The question considered here is at which biaxial strain in the (100) plane the density of SrTi2PbO6 (Pmm2) reaches 6.099 g/cm³, to within 0.010 g/cm³. It is answered by calculations with MACE-MPA-0 in MACE. Calculations can be performed only at the following settings: 0, +0.8, +1.6 and +2.4 %.

The search begins at +1.6 %, where the value obtained is 6.155 g/cm³. The next run uses +2.4 % and gives 6.092 g/cm³. This setting was chosen because the value so far was too high, and stretching a crystal usually lowers its density. The deviation from the target is within the tolerance, and the search ends here.